## Mn3Co4 (R-3m): finding the biaxial strain in the (0001) plane that gives the wanted density

For Mn3Co4 (R-3m), which biaxial strain in the (0001) plane gives a density of 9.439 g/cm³? A result within 0.030 g/cm³ counts. We find out with PET-OMat-S in UPET. Keep the available settings in mind. They are -3, -2, -1 and 0 %, and nothing in between.

The first run, at 0 %, gives 9.224 g/cm³. The last value was too low. Since stretching a crystal usually lowers its density, the right move is toward -1 %. The result there is 9.378 g/cm³.

Right direction, not far enough. We continue to -2 % and get 9.526 g/cm³. Here the search ends without a match. Between the neighbouring settings -2 % and -1 %, the results bracket 9.439 g/cm³. Neither is close enough. The closer one is -1 %, at 9.378 g/cm³. A straight-line estimate puts the target at roughly -1.4 %.